The task is to find, among 12 crystals that contain oxygen, one with a minimum direct gap of 6.33 eV, within 0.20 eV. Candidates are calculated one by one with revPBE+D3(BJ) in Quantum ESPRESSO.

We start from earlier calculations of the mean nearest-neighbour distance. The table gives it for every candidate.

```
candidate        mean nearest-neighbour distance (Å)
MgZnO2 (R-3m)                                 2.1128
SiO2 (rutile)                                 1.7622
LiBiO2 (P4mm)                                 2.0502
SrO (rock salt)                               2.5762
SiO2 (P3_121)                                 1.6200
NaTlO2 (R-3m)                                 2.3570
SiGeO4 (Cmmm)                                 1.8102
SiO2 (I4_1/amd)                               1.7599
InCuO2 (R-3m)                                 1.9304
GeO2 (rutile)                                 1.8943
BaO (rock salt)                               2.7793
MgGeO3 (P4mm)                                 1.8666
```

For crystals that contain oxygen, mean nearest-neighbour distance and minimum direct gap mostly move in opposite directions in earlier results. A larger mean nearest-neighbour distance thus points to a smaller minimum direct gap. This rule is limited to crystals that contain oxygen. For the first candidate, InCuO2, the minimum direct gap is 0.80 eV. Below target. We move to a smaller mean nearest-neighbour distance and calculate SiO2 (P3_121), at 1.6200 Å. This gives 6.41 eV. This is within the tolerance. The search is complete.